**Determination of the biaxial strain in the (001) plane at which Na2S (antifluorite) attains a specified density**

The aim is a density of 1.830 g/cm³ (tolerance 0.004 g/cm³) for Na2S (antifluorite), to be reached by adjusting the biaxial strain in the (001) plane. All runs are carried out with ABINIT 10.8.3 at the PBE level. The available settings are restricted to -1.6, -0.8, 0, +0.8 and +1.6 %.

Starting at 0 %, the calculation yields 1.809 g/cm³. The current value being too low, the next setting is taken on the side indicated by the fact that stretching a crystal usually lowers its density. At -0.8 %, 1.830 g/cm³ is found. Agreement with the target within the tolerance is reached, and the search is closed, two runs having been made.